Using LDA in CP2K 2026.2, I looked for the pressure that brings the density of NaBiS2 (P4/mmm) to 5.90 g/cm³, to within 0.02 g/cm³. Keep in mind that we can run it at 0, 1, 2, 3 and 4 GPa, and at no other setting.

The first setting tried was 3 GPa, and it gave 5.82 g/cm³. The value so far is too low. Since pressure raises the density, the next setting belongs on the side that corrects this, so I tried 4 GPa, which gives 5.90 g/cm³. This result is close enough to 5.90 g/cm³, so no further runs are needed. The search took two runs in total.